**BeSe (zinc blende): share of Se replaced by S for a specified electronic permittivity**

For BeSe (zinc blende), the share of Se replaced by S giving an electronic permittivity of 5.72, within 0.04, is located through PBE calculations in the unnamed plane-wave code. Permitted settings for the runs are 0, 25, 50, 75 and 100 %. Intermediate values are not available.

The first run, at 50 %, gives 5.64. This is too low, and one run does not show which direction raises it. A second run at 25 % gives 5.83. Look at 25 % and 50 %. No other setting lies between them. The target of 5.72 falls between their results. But both results miss the tolerance. So the search ends with 50 % as the closest, at 5.64. Drawing a straight line between the two results gives about 39 %.